Among 14 crystals of space group Pm-3m that contain oxygen, which one has a lattice parameter a of 4.2775 Å? The tolerance is 0.0500 Å. Candidates are calculated one after another with r2SCAN in VASP.

Each candidate's mean atomic mass is already known. The table below shows these values.

| candidate | mean atomic mass (u) |
|---|---|
| Li3ClO | 14.5 |
| TaO | 98.5 |
| Mg3CuO4 | 25.1 |
| Li3BrO | 23.3 |
| Ca3SnO | 51.0 |
| Sr3SnO | 79.5 |
| Hf3NbO8 | 63.0 |
| MgZn3O4 | 35.6 |
| Ca3ZnO | 40.3 |
| Mg3CdO4 | 31.2 |
| MgCu3O4 | 34.9 |
| Ca3GaO | 41.2 |
| Ba3GaO | 99.5 |
| Cd3HgO4 | 75.2 |

Earlier results for crystals of space group Pm-3m that contain oxygen show that those with a higher mean atomic mass mostly have a larger lattice parameter a. This trend guides the choice of candidates.

1. Candidate one is Mg3CuO4. Its calculated lattice parameter a is 4.1924 Å.
2. This is too low. A crystal with a higher mean atomic mass is next: MgCu3O4, with 34.9 u. It gives 4.1913 Å.
3. Against the trend, MgCu3O4 gives a result further from the target. The search goes on, with mean atomic mass as a guide but not a rule. Since the result was below the target, I moved to Ca3ZnO, with a higher mean atomic mass of 40.3 u, and got 4.8142 Å.
4. From a linear estimate through the last two points, the target lies at a mean atomic mass of about 35.6 u. MgZn3O4, at 35.6 u, comes closest and returns 4.2587 Å.

This crystal fulfils the target of 4.2775 Å. The search is complete.